Using PBEsol in VASP, we search for the pressure at which NiSi (Pnma) has a lattice parameter a of 5.0610 Å, to within 0.0030 Å. Calculations are available only at 0, 1.5, 3, 4.5 and 6 GPa.

A first run at 0 GPa returns 5.1187 Å. The value so far is too high. Since pressure usually shortens the lattice parameters, the next run used 1.5 GPa, which gave 5.1022 Å. We continue in the same direction to 3 GPa, since the previous step did not go far enough. This gives 5.0884 Å. A straight line through the two most recent points meets the target near 6.0 GPa. The run at 6 GPa, the nearest possible setting, yields 5.0608 Å. With this, the search for 5.0610 Å is complete after four runs.